A search was made for the biaxial strain in the (0001) plane that brought the strain normal to the plane of HfWSiC (R3m) to -1.092 %, within 0.200 %, using calculations with PBEsol in VASP. Only the settings -1.6, -0.8, +0.8 and +1.6 % were accessible to the calculations.

The first run, at -0.8 %, gave 1.007 %.

The current value was too high, and because a crystal that is stretched in a plane usually gets thinner across it, the search turned to the side this implied. At +0.8 % the result was -0.964 %.

As this was within the tolerance, the search stopped at that point.